The biaxial strain in the (001) plane at which MnIr (P4/mmm) attains a given mean nearest-neighbour distance

The biaxial strain in the (001) plane is sought at which MnIr (P4/mmm) has a mean nearest-neighbour distance of 2.5895 Å, within 0.0008 Å, using calculations with PBEsol in VASP 6.6.1. Calculations are available only at -2.4, -1.2, 0, +1.2 and +2.4 %.

The first run, at 0 %, gives 2.5957 Å. The value so far is too high. Since stretching a crystal usually moves its atoms apart, the next setting is −1.2 %, which gives 2.5918 Å. A linear estimate from the last two runs puts the target near −1.9 %. The closest setting available is −2.4 %, which gives 2.5879 Å. Neither −2.4 % nor −1.2 %, adjacent among the available settings, gives a result within the tolerance, although the target of 2.5895 Å lies between them. The better of the two is −2.4 %, with 2.5879 Å. A straight line through both results meets the target at roughly −1.9 %.